Our aim is to find the pressure at which Y3ZnTlP4 (P-43m) has a mean nearest-neighbour distance of 2.609 Å, within 0.002 Å. To this end we carry out a series of PBE calculations in the unnamed plane-wave code. The calculations, however, can be carried out only at 0, 1, 2 and 3 GPa, so any answer has to come from among these settings.

The search opens with a run at 0 GPa, which gives 2.640 Å. We know that pressure usually brings the atoms closer together. With the current value too high, this points us toward 1 GPa, and the run there gives 2.629 Å. A linear estimate from the last two runs places the target near 2.8 GPa. The nearest setting we can use is 3 GPa, and there the calculation gives 2.610 Å. The result therefore lies close enough to the target of 2.609 Å, and we stop after three runs.